We search 10 films that contain iron for a net spin moment per atom of 2.22 μB, within 0.06 μB. One candidate is calculated at a time, with PBEsol in GPAW. Before these calculations, all structures had been relaxed with PBE.

The table lists the density of states near the Fermi level of each candidate from earlier calculations.

| candidate | crystal structure | film | DOS within 0.2 eV of the Fermi level (states/eV per atom) |
|---|---|---|---|
| Hf2Fe3Co5(110) | – | 10 Å, Hf at the surface | 0.643 |
| MgFeB4(11-20) | P6/mmm | 9.0 Å | 0.459 |
| KFe2As2(101) | I4/mmm | 3.6 Å | 0.655 |
| Fe3Co2(001) | – | 9 Å, Co at the surface | 1.462 |
| Fe3Pt(111) | – | 9 Å, Fe at the surface | 1.218 |
| Fe3CoPt(0001) | – | 8 Å, Pt at the surface | 0.897 |
| FeNiCuO3(001) | – | 13 Å, Cu at the surface | 0.538 |
| FeNi6Pt(111) | – | 8 Å, Fe at the surface | 1.409 |
| Fe3Co(010) | Cmmm | 4.0 Å | 0.969 |
| FeCo(110) | CsCl type | 6.0 Å | 0.829 |

Among films that contain iron, a higher density of states near the Fermi level mostly goes with a larger net spin moment per atom. Earlier results show this, and the search uses it.

The search begins with KFe2As2(101), which gives 0.87 μB.

This falls short. The next candidate, FeNi6Pt(111), has a higher density of states near the Fermi level of 1.409 states/eV per atom. Its result is 0.93 μB.

The result is below the target. Next is Fe3Co2(001), whose density of states near the Fermi level is higher, at 1.462 states/eV per atom. It gives 2.22 μB.

Result: Fe3Co2(001), with 2.22 μB. This meets the target of 2.22 μB.